### Searching films that contain oxygen for a target electron affinity

The task is to find which of 17 films that contain oxygen has an electron affinity of 2.40 eV, within 0.20 eV. The electron affinity is calculated for one candidate at a time, with PW91 in SIESTA 5.4.2. The crystal structures were relaxed beforehand with PBEsol. The band gap of every candidate is known from earlier calculations. It is listed below.

| candidate | crystal structure | film | band gap (eV) |
|---|---|---|---|
| PbCO3(010) | – | 8 Å, O at the surface | 3.52 |
| AlInSi2O7(001) | – | 9 Å, In at the surface | 2.19 |
| Si4PN3O2(110) | – | 9 Å, P at the surface | 1.86 |
| Sc2TiSiO7(010) | Cm | 13.0 Å | 3.83 |
| MnO2(001) | Pnma | 7.0 Å | 0.50 |
| YAlO3(100) | Pnma | 8.0 Å | 3.56 |
| HfSnO4(100) | Cmmm | 13.6 Å | 1.46 |
| Al2Si2O7(001) | – | 9 Å, Al at the surface | 4.85 |
| SrZrO3(100) | Pnma | 8.7 Å | 3.56 |
| SnSiO4(110) | C222_1 | 5.1 Å | 2.65 |
| Li2NbSbO6(010) | Amm2 | 10.0 Å | 1.25 |
| SiO2(0001) | P3_221 | 5.5 Å | 3.59 |
| Ba2YNbO6(110) | Fm-3m | 8.9 Å | 2.44 |
| Ba2LaTaO6(010) | C2/m | 9.1 Å | 2.34 |
| SiGeO4(001) | P2_1 | 7.0 Å | 2.81 |
| NaClO4(001) | Cmcm | 14.2 Å | 5.67 |
| MgZnO2(010) | C2/m | 4.5 Å | 0.19 |

The candidates are films that contain oxygen. For such films that contain oxygen, earlier results link a larger band gap with a smaller electron affinity in most cases. The choice relies on this link.

A first calculation for HfSnO4(100) gives 6.04 eV.

That is too high. The next candidate has a larger band gap. It is Al2Si2O7(001), with a band gap of 4.85 eV. It gives 2.14 eV.

That is too low. The next candidate has a smaller band gap. It is Sc2TiSiO7(010), with a band gap of 3.83 eV. It gives 2.25 eV.

The match is found. The search ends here, after three runs.